This section looks at the density of HfO2 (P4_2/nmc). We look for the share of Hf replaced by Sn where it equals 6.9 g/cm³, within 0.2 g/cm³. All runs use PBE in the unnamed plane-wave code. Only the following settings are possible for the runs: 0, 25, 50, 75 and 100 %.

We begin with a run at 25 %. It gives 9.4 g/cm³.

This is above the target. We cannot yet tell which way to move. A second run at 75 % gives 7.8 g/cm³.

We moved in the right direction but did not reach the target. So we continue to 100 %. The result is 7.0 g/cm³.

This is within the tolerance, and the search is finished.